A bulk modulus of 72.34 GPa, within 4.00 GPa, is the target. The 14 candidates are crystals of space group P-3m1 that contain phosphorus, and each is calculated individually with PET-MAD-S 1.6 in UPET. Earlier calculations provide the mean nearest-neighbour distance of the candidates. The following table summarises them.

```
candidate    mean nearest-neighbour distance (Å)
SrMg2P2                                   2.7064
BaSrMg4P4                                 2.7342
CaCd2P2                                   2.6938
SnP                                       2.4239
Al2AsP                                    2.5623
CaPb2P2                                   2.8063
Mg3P2                                     2.5837
Be2PbP2                                   2.3871
BaCaGa4P4                                 2.5627
SrCaCu2P2                                 2.5941
ScTaP2                                    2.5587
HfNbP2                                    2.5360
Li2LaYCu4P4                               2.4886
BaCd2P2                                   2.7858
```

For crystals of space group P-3m1 that contain phosphorus, earlier results link mean nearest-neighbour distance and bulk modulus. Those with a larger mean nearest-neighbour distance mostly have a lower bulk modulus. This relation guides the choice.

The first calculation is for CaCd2P2. It yields a bulk modulus of 58.69 GPa. Since the result is too low, SrCaCu2P2 is chosen next for its smaller mean nearest-neighbour distance of 2.5941 Å. It yields 70.02 GPa. With 70.02 GPa, SrCaCu2P2 lies within the tolerance. This took two runs.